This section determines, by calculation with PBE+D3(BJ) in GPAW 26.7.0, the biaxial strain in the (001) plane that gives Sn3Se2S4 (Cm) an effective hole mass of 0.67 mₑ to within 0.02 mₑ. At settings other than -2.25, -1.5, -0.75 and 0 %, no runs could be done.

The search begins at 0 %, where the result is 1.11 mₑ.

The first run was made at one end of the available range of settings, and its value was too high. Only settings on one side therefore remain, and the next run, at -1.5 %, gives 0.71 mₑ.

The last step went in the right direction but not far enough. The next run is at -2.25 %, further along, and gives 0.66 mₑ.

The deviation from the target is now within the tolerance, and the search is concluded.

A value of exactly 0.67 mₑ corresponds, by interpolation, to about -2.100 %.

The runs are summarized below in the order in which they were performed.

```
strain (%)  hole mass (mₑ)
0                     1.11
-1.5                  0.71
-2.25                 0.66
```